We search for the biaxial strain in the (001) plane that brings the band gap of Al2InN3 (Cc) to 2.17 eV ± 0.01 eV. All runs use PBEsol in Quantum ESPRESSO. Calculations can be done at -2.25, -1.5, -0.75 and 0 % only.

The first run, at 0 %, gives 2.00 eV. The first run was at an end of the available range, and the result came out too low. This leaves settings on one side only. The next choice is -1.5 %, which gives 2.16 eV. The target is met within the tolerance, and the search is complete.